Here the search runs over 11 crystals that contain silicon. The aim is a minimum direct gap of 1.51 eV, within 0.20 eV, and each candidate is calculated separately with G0W0@PBEsol in VASP 6.6.1. Before these calculations were made, the structures were relaxed with PBE, a different method.

For every candidate the mean atomic mass is already known, and the table below lists it.

```
candidate              mean atomic mass (u)
Si3CO8 (Cmmm)                         18.69
SiC (zinc blende)                     20.05
Si5PbC6 (P3m1)                        34.97
ZnSiN2 (P3m1)                         30.37
Si11Ge (Cm)                           31.80
Si2GeSnO8 (P2/m)                      31.29
TiPtSi (half-Heusler)                 90.34
SiO2 (P3_221)                         20.03
Si5SnC6 (R3)                          27.60
ZnSiN2 (R3m)                          30.37
Si6GeSn (R3m)                         44.98
```

Within crystals that contain silicon, earlier results show a higher mean atomic mass mostly paired with a smaller minimum direct gap, and this is what guides the choice here. For ZnSiN2 (R3m), the first candidate, the calculation gives a minimum direct gap of 1.79 eV. To bring the value down, we move to a higher mean atomic mass and take Si11Ge, at 31.80 u. The calculation gives 1.53 eV. With this, the crystal that matches the target of 1.51 eV has been found.